The question here is which strain along [100] under uniaxial stress brings the transverse strain of Si5Sn3 (Cmm2) to 0.24 % within 0.05 %. It is answered with PET-OMat-S calculations in UPET. The choice is limited to -2, -1, +1 and +2 %, because runs were possible only at these settings.

A first run at +1 % results in -0.23 %.
Up to this point the value was too low. It is known that a crystal that is stretched in one direction usually shrinks across it, so the search moved to -2 % and obtained 0.51 %.
A linear estimate based on the last two runs points to about -0.9 %. We therefore run at -1 %, the closest available setting, and obtain 0.26 %.
The result lies close enough to 0.24 % to count as a match, and the search stopped here.

The following table gives every run from this section in the order of calculation.

| strain (%) | transverse strain (%) |
|---|---|
| 1 | -0.23 |
| -2 | 0.51 |
| -1 | 0.26 |